This exercise finds the strain along [0001] under uniaxial stress giving TaS2 (R3m) a volume per atom of 19.207 Å³, within 0.030 Å³. All runs are optB88-vdW calculations in CP2K. The calculations can be set up for the following settings and no others: -3, -2, -1 and 0 %.

We start at 0 % and obtain 19.549 Å³. It is known that stretching a crystal usually gives it more volume. The value so far is too high, so the next run uses −2 %, with a result of 19.190 Å³. The result lies within the tolerance, and the target of 19.207 Å³ is met after two runs. An interpolation between the runs places exactly 19.207 Å³ at about −1.91 %.